### Finding the thickness of a film with (001) faces that gives LiScO2 (P4_12_12) a chosen band gap

For LiScO2 (P4_12_12), a band gap of 3.82 eV is targeted, with a tolerance of 0.01 eV. The thickness of a film with (001) faces is varied, and each setting is calculated with rSCAN in VASP. The structures were not relaxed at the level used here. They were relaxed beforehand with r2SCAN. Each calculation must use one of the settings 4.9, 6.6, 8.2 and 9.9 Å. Settings outside this list are not available.

The first run, at 9.9 Å, gives 3.89 eV.

The first run was made at an extreme setting. Its result was too high. This left only the settings on one side as candidates. The next choice was 6.6 Å, which gave 3.82 eV.

With this result, the target of 3.82 eV is met within the tolerance. The search is complete.